MgSc2O4 (R3m): adjusting pressure to reach a set lattice parameter a

Goal: a lattice parameter a of 3.384 Å (within 0.002 Å) for MgSc2O4 (R3m), reached by changing the pressure. Calculations were done with PBEsol in VASP. Runs were only possible at 0, 2.5, 5 and 10 GPa.

The first run, at 2.5 GPa, gave 3.370 Å. Because pressure usually shortens the lattice parameters and the last result was too low, the next setting followed directly: 0 GPa. Its run gave 3.383 Å. With that, the target was met and the search was closed.